**Finding the strain along [010] under uniaxial stress that gives WPO5 (Pnma) a chosen volume per atom**

The goal is the strain along [010] under uniaxial stress at which WPO5 (Pnma) has a volume per atom of 14.162 Å³, to within 0.008 Å³. Each run uses PBEsol in VASP. Only -1, 0, +1 and +2 % are open to calculation.

At 0 %, the result is 14.177 Å³.

The result is too high, and stretching a crystal usually gives it more volume. So −1 % is the next setting. It yields 14.135 Å³.

No available setting works. The results for −1 % and 0 % straddle the target of 14.162 Å³, yet neither is within the tolerance. We report 0 %, which gives 14.177 Å³. A linear estimate places the target at about −0.4 %.